The search asks which of 15 crystals of three elements has a band gap of 3.3 eV, within 0.2 eV. The band gap is calculated with HSE06@PBE in GPAW, one candidate at a time. The calculations start from crystal structures that had previously been relaxed with PBEsol. For every candidate, the mean atomic mass is known in advance and is listed in the following table.

```
candidate,structure,mean atomic mass (u)
Mg8SeS7,P3m1,31.1
Cd2SnO4,Imma,58.2
BaGeO3,P6_3/mmc,51.6
Zr3GeO8,I-42m,39.5
GaInO3,R3,46.5
K3TaO8,I-42m,35.5
MgZnSe2,Pmn2_1,61.9
AlBO3,R-3c,17.2
ZnSiAs2,I-42d,60.8
InAlSb2,P-4m2,96.3
Al6SbAs5,P31m,54.9
SrSnO3,R-3,50.9
MgZn3S4,Pmn2_1,43.6
Mg3ZnF8,Pmmm,24.2
Mg3Cd5O8,Pm,47.7
```

For crystals of three elements, earlier results show that the mean atomic mass and the band gap mostly move in opposite directions, with a higher mean atomic mass usually meaning a smaller band gap. This pattern guided which candidates were tried.

1. The search starts with Mg3ZnF8, whose band gap comes out at 8.0 eV.
2. Since the value lies above the target, the search moves to a higher mean atomic mass and takes MgZnSe2 (61.9 u), which yields 2.9 eV.
3. A linear estimate from the last two results suggests a mean atomic mass of about 58.9 u. Among the crystals not yet calculated, Cd2SnO4 is the closest, at 58.2 u, and its result is 1.8 eV.
4. Contrary to the rule of thumb, Cd2SnO4 took the value further from the target. The mean atomic mass evidently does not decide the outcome by itself, and the search goes on. Being below the target, this calls for a lower mean atomic mass. The next candidate is therefore GaInO3, whose mean atomic mass of 46.5 u leads to 3.4 eV.

With this the search ended, since this crystal meets the target of 3.3 eV, after four runs in total.